Calculations with PBEsol in GPAW were used to find the pressure that brings the mean nearest-neighbour distance of K5AgTe3 (P-62m) to 3.100 Å within 0.004 Å. Within this data set, the setting takes the values 0, 0.5, 1 and 2 GPa only.

A first run was made at 0 GPa. It gives 3.111 Å. Because pressure usually brings the atoms closer together and the present value is too high, setting 1 GPa was taken next. It gave 3.078 Å. A straight line through the last two runs reaches the target at about 0.33 GPa. The nearest available setting is 0.5 GPa, which gives 3.093 Å. Between the adjacent settings 0 GPa and 0.5 GPa the result passes the target of 3.100 Å, but at neither setting is it within the tolerance. The best available setting is 0.5 GPa (3.093 Å). Interpolating linearly gives approximately 0.31 GPa.

The complete set of runs, in the order performed, is given in the following table.

```
pressure (GPa)  mean nearest-neighbour distance (Å)
0                                             3.111
1                                             3.078
0.5                                           3.093
```